Screening crystals that contain antimony for a chosen shear modulus

Which of 10 crystals that contain antimony has a shear modulus of 96.9 GPa, within 0.9 GPa? We calculate the shear modulus one candidate at a time with vdW-DF-cx in SIESTA 5.4.2. Earlier calculations give the mean nearest-neighbour distance of each candidate. They are listed below.

\begin{tabular}{lrr}
\hline
candidate & structure & mean nearest-neighbour distance (Å) \\
\hline
LiMgSb & half-Heusler & 2.78 \\
AlCdSbSe & R3m & 2.57 \\
RbCdSb & P4/nmm & 3.21 \\
Sb2Se3 & R-3m & 2.87 \\
GaTlSb2 & P-4m2 & 2.76 \\
Ga4SbN3 & P-43m & 2.13 \\
Li2BiSbO6 & R3 & 2.07 \\
Sb2S3 & R-3m & 2.74 \\
In2SbP & P-4m2 & 2.67 \\
Li2TaSbO6 & R3 & 1.98 \\
\hline
\end{tabular}

Earlier results show a trend for crystals that contain antimony. A larger mean nearest-neighbour distance usually comes with a lower shear modulus. We choose candidates with this in mind.

1. We start with Sb2S3, which gives 27.2 GPa.
2. The value is below the target. We move to a smaller mean nearest-neighbour distance and try Li2TaSbO6 (1.98 Å), which gives 97.5 GPa.

So Li2TaSbO6 is the answer, with 97.5 GPa. It took two runs.